Screening crystals of space group Cm by effective hole mass

We screen 15 crystals of space group Cm for an effective hole mass of 2.54 mₑ, with a tolerance of 0.07 mₑ. Each calculation uses r2SCAN in the unnamed plane-wave code and treats a single candidate.

Known values of the band gap, from earlier calculations, are listed for each candidate in the table.

| candidate | band gap (eV) |
|---|---|
| AlIn4Sb5 | 0.39 |
| Cd2PbTe2Se | 1.19 |
| AlGa2In3Sb6 | 0.31 |
| La4C4S3O | 2.28 |
| In4Br3Cl | 1.32 |
| Mg2Cd2Te3S | 1.66 |
| Al4SbAs3 | 1.54 |
| AlIn7N8 | 0.45 |
| Zr2WMoO10 | 1.22 |
| Ga4Te2Se3S | 2.08 |
| AlGa2Cd3Sb3Te3 | 0.64 |
| Y2ScInN4 | 1.36 |
| Al2GaInAsP3 | 1.46 |
| AlGaAsP | 1.80 |
| AlGaInAs3 | 1.05 |

Earlier results for crystals of space group Cm show that a larger band gap mostly goes with a larger effective hole mass. This trend guides the choice of candidates.

The search begins with AlGaInAs3. Its effective hole mass is 0.15 mₑ.

The value lies below the target, so we move to a larger band gap. La4C4S3O has 2.28 eV and gives 2.51 mₑ.

This lies within the tolerance, so this crystal is the one looked for.